**Which of the crystals that contain zinc has the wanted density?**

Our goal is a density of 4.669 g/cm³, within 0.060 g/cm³, among 10 crystals that contain zinc. We compute the density of one candidate after another with PBEsol in VASP 6.6.1. The mean atomic mass is known for all candidates. The table collects it.

```
candidate,mean atomic mass (u)
MgZn3CdTe5 (R3m),97.1
ZnIn2Te2Se2 (C2),101.2
Mg2ZnBe2O5 (Imm2),21.2
Ca2ZnTe3 (P6_322),88.1
ZnSb (Pbca),93.6
ZnAl (WC type),46.2
ZnAl6Pd (Pmmm),41.7
ZnSi2SnO7 (C2),32.0
Zn4Pb4Te5S3 (P3m1),114.0
MgZn2Te2Se (Imm2),81.5
```

Earlier results for crystals that contain zinc show that those with a higher mean atomic mass mostly have a higher density. We use this to guide the choice.

1. For ZnIn2Te2Se2, our first candidate, the density is 5.636 g/cm³.
2. That is too high, so we turn to a crystal with a lower mean atomic mass: MgZn2Te2Se, with 81.5 u. It gives 4.919 g/cm³.
3. We need a lower value, so we choose ZnAl, with a lower mean atomic mass of 46.2 u. Its result is 4.962 g/cm³.
4. The result for ZnAl moves away from the target, against the rule of thumb, so the mean atomic mass does not decide everything. We need a lower value, so we choose ZnSi2SnO7, with a lower mean atomic mass of 32.0 u. Its result is 4.681 g/cm³.

This is the crystal we are looking for, so the search stops here.